This section searches 13 crystals of three elements for an effective electron mass of 0.609 mₑ within 0.070 mₑ, calculating one candidate after another with PBE in VASP 6.6.1. Before the calculations reported here, each structure was relaxed using PBEsol.

For each candidate, the minimum direct gap is available from earlier calculations. The values are these:

```json
[
  {"candidate": "Sr3Nb2O8 (R-3m)", "minimum direct gap (eV)": 4.43},
  {"candidate": "ZrHf3O8 (Pmm2)", "minimum direct gap (eV)": 4.55},
  {"candidate": "Zn3PbTe4 (P6_3mc)", "minimum direct gap (eV)": 1.10},
  {"candidate": "K2PdC2 (P-3m1)", "minimum direct gap (eV)": 1.42},
  {"candidate": "ScAlO3 (R32)", "minimum direct gap (eV)": 4.57},
  {"candidate": "Sc2Cd3O6 (R3m)", "minimum direct gap (eV)": 1.03},
  {"candidate": "Rb2GeSe3 (C2/m)", "minimum direct gap (eV)": 1.59},
  {"candidate": "Lu2ZnS4 (spinel)", "minimum direct gap (eV)": 0.72},
  {"candidate": "ZrSiO4 (P2)", "minimum direct gap (eV)": 4.77},
  {"candidate": "NbInO4 (Cmmm)", "minimum direct gap (eV)": 2.06},
  {"candidate": "Sc2AlN3 (P-3m1)", "minimum direct gap (eV)": 1.82},
  {"candidate": "Zn8SeS7 (P3m1)", "minimum direct gap (eV)": 1.68},
  {"candidate": "HfGeO4 (I-4m2)", "minimum direct gap (eV)": 3.33}
]
```

Earlier results for crystals of three elements show that those with a larger minimum direct gap mostly have a larger effective electron mass. This guides the choice of the next candidate.

The first candidate is K2PdC2, with an effective electron mass of 0.377 mₑ.

The result falls short of the target. The next candidate has a larger minimum direct gap: NbInO4 (2.06 eV), giving 0.635 mₑ.

This crystal is the one sought, and the search ends after two runs.